This search covers 9 crystals of space group P3m1 that contain germanium. The aim is a band gap of 0.25 eV, within 0.02 eV, calculated with PBEsol in FLEUR MaX-R8.1, one crystal after another.

We already have the mean atomic mass of each candidate, listed here:

```json
[
  {"candidate": "Si3Ge", "mean atomic mass (u)": 39.22},
  {"candidate": "TaGeSnC", "mean atomic mass (u)": 96.08},
  {"candidate": "GaGePbH", "mean atomic mass (u)": 87.64},
  {"candidate": "NiIr2SiGe2", "mean atomic mass (u)": 102.75},
  {"candidate": "GeSn2Te2Se", "mean atomic mass (u)": 107.37},
  {"candidate": "SiGe5", "mean atomic mass (u)": 65.21},
  {"candidate": "GeSiC2", "mean atomic mass (u)": 31.18},
  {"candidate": "SrAlGeH", "mean atomic mass (u)": 47.06},
  {"candidate": "Si4Ge3Sn", "mean atomic mass (u)": 56.12}
]
```

Earlier results for crystals of space group P3m1 that contain germanium show that those with a higher mean atomic mass mostly have a smaller band gap. This guides the choice of candidates.

Starting candidate TaGeSnC. Result: 0.00 eV.

Since the value is too low, we try GaGePbH, which has a lower mean atomic mass (87.64 u). Result: 0.00 eV.

Below target, so a lower mean atomic mass is next: SiGe5 (65.21 u) gives 0.26 eV.

This crystal fits 0.25 eV, so the search closes after three runs.